Goal: a density of 6.76 g/cm³, within 0.07 g/cm³. Candidates: 10 crystals that contain selenium. Method: PBE in VASP 6.6.1, one candidate per run.

For every candidate, the mean atomic mass is already available:

```
candidate                 mean atomic mass (u)
CaTi3Se4 (P-43m)                          62.4
GeSn2Se3 (Immm)                           91.2
Sn2AsSe (P4/mmm)                          97.8
Ca2PbSe3 (P6/mmm)                         87.4
Zr2SeS2 (I4/mmm)                          65.1
Ge2Sb2Se (C2/m)                           93.6
MgCd3Se4 (P-4m2)                          84.7
VSeS3 (cubic perovskite)                  45.2
Be3CdSe4 (Pmn2_1)                         56.9
Ge3SbSe (P4/mmm)                          83.7
```

We choose by mean atomic mass. For crystals that contain selenium, a higher mean atomic mass has mostly gone with a higher density.

1. CaTi3Se4 is calculated first. Its density is 3.77 g/cm³.
2. The result is below the target. We pick a crystal with a higher mean atomic mass. This is Sn2AsSe, at 97.8 u. It gives 6.72 g/cm³.

This crystal matches the target. The search ends.